I look for the strain along [001] under uniaxial stress at which the density of Sr2TiNbO6 (P4/mmm) comes to 5.234 g/cm³, within 0.005 g/cm³, using MACE-MPA-0 in MACE. The available settings are -1.6, -0.8, 0, +0.8 and +1.6 %, and I have no runs between them.

The first run, at 0 %, gives 5.266 g/cm³. So far the result is too high, and stretching a crystal usually lowers its density. I therefore tried +0.8 % next and got 5.244 g/cm³. The last step helped but not enough, so I go on to +1.6 %, which gives 5.221 g/cm³. The closest result I obtained is 5.244 g/cm³, for +0.8 %. It is not within the tolerance of the target. The neighbouring settings +0.8 % and +1.6 % bracket 5.234 g/cm³, and a straight line between their results crosses it at about +1.15 %.

I collect the runs from this section in the following table, in chronological order.

| strain (%) | density (g/cm³) |
|---|---|
| 0 | 5.266 |
| 0.8 | 5.244 |
| 1.6 | 5.221 |